Which of 11 crystals that contain scandium has a formation energy of -0.5513 eV/atom, within 0.1000 eV/atom? To answer this, the formation energy was calculated one candidate at a time using MACE-MPA-0 in MACE 0.3.16.

From earlier calculations, the mean nearest-neighbour distance is available for every candidate, as shown in the following table.

| candidate | structure | mean nearest-neighbour distance (Å) |
|---|---|---|
| Sc2ZrPbO6 | Pmn2_1 | 2.14 |
| ScGa11Ge6O30 | P1 | 1.84 |
| ScIr6AsP3 | P-6 | 2.33 |
| ScInO2 | P6_3/mmc | 2.16 |
| SrSc4PbO8 | Amm2 | 2.16 |
| YSc2AlN4 | P1 | 2.11 |
| Sc4AlN5 | R-3m | 2.21 |
| ScNbBr2N2 | P-6m2 | 2.20 |
| Sc3Zr3FeTe2 | Amm2 | 2.83 |
| Y2ScInN4 | Cm | 2.32 |
| Sc2AlInN4 | P-4m2 | 2.05 |

Among crystals that contain scandium, previous results suggest that when the mean nearest-neighbour distance is larger, the formation energy is mostly higher too, so this relation was used to select candidates. The search begins with Sc2ZrPbO6, for which the calculation gives -3.0808 eV/atom. Since the result is too low, I chose a crystal with a larger mean nearest-neighbour distance next, namely Sc3Zr3FeTe2 (2.83 Å), and it gives -0.5869 eV/atom. This value is sufficiently close to the target, so this crystal is the one the search was aiming for.